Finding the biaxial strain in its plane that gives Sb2Te2Se (single layer) a chosen band gap

For Sb2Te2Se (single layer), the task is to find the biaxial strain in its plane at which the band gap equals 0.590 eV to within 0.020 eV. The runs below are LDA calculations done in CP2K. The set of allowed settings is limited to 0, +1.2, +2.4 and +3.6 %.

A first calculation at 0 % yields 0.819 eV. The first run was made at an extreme setting, and the result was above the target. This leaves settings on one side only. We therefore try +1.2 % next and obtain 0.700 eV. A straight line through the last two runs reaches the target at about +2.3 %. The nearest available setting is +2.4 %, which gives 0.589 eV. That is close enough to 0.590 eV, and no further runs are needed.